Which of 9 crystals that contain indium has an elastic constant C33 of 147.5 GPa, within 4.0 GPa? The elastic constant C33 is calculated for one candidate at a time, with PET-MAD-S 1.6 in UPET 0.3.1.

Earlier calculations provide the mean nearest-neighbour distance of all candidates. They are collected in the table below.

| candidate | structure | mean nearest-neighbour distance (Å) |
|---|---|---|
| In2CuAu | P-3m1 | 2.671 |
| MgGaIn | I-4m2 | 2.863 |
| InTlBi2 | P4/mmm | 3.274 |
| In2AuSb3 | P-3m1 | 2.904 |
| In2TeSe | R-3m | 2.996 |
| Al2InAs2P | I-4m2 | 2.461 |
| GaIn2AsP2 | P-3m1 | 2.686 |
| ScAlIn4N6 | P3m1 | 2.075 |
| Al2InP3 | P3m1 | 2.394 |

The search was guided by earlier results for crystals that contain indium. In these, the elastic constant C33 is mostly lower where the mean nearest-neighbour distance is larger.

The search begins with ScAlIn4N6, which gives 245.4 GPa.

This exceeds the target. In2CuAu is chosen next, since its mean nearest-neighbour distance of 2.671 Å is larger. The result is 135.7 GPa.

This is too low. A crystal with a smaller mean nearest-neighbour distance is next. This is Al2InAs2P, with a mean nearest-neighbour distance of 2.461 Å. It gives 99.8 GPa.

Contrary to the rule of thumb, Al2InAs2P gives a result further from the target. The mean nearest-neighbour distance does not account for everything. The search continues. We are below the target. We therefore move to a smaller mean nearest-neighbour distance. The candidate Al2InP3 has 2.394 Å and gives 148.2 GPa.

The crystal meets the condition. The search took four runs.